This section looks at the lattice parameter a of PbSe (rock salt). We look for the share of Pb replaced by Sn where it equals 5.92 Å, within 0.01 Å. All runs use LDA in CP2K. The runs are limited to 0, 25, 50, 75 and 100 %.

The first run is at 25 %. It gives 5.97 Å. The result is too high. One run is not enough to show the direction. So we also run at 0 %, which gives 6.00 Å. A straight line through the last two runs reaches the target at about 67 %. The nearest setting we can use is 75 %. It gives 5.92 Å. This result is within the tolerance. The search took three runs in total.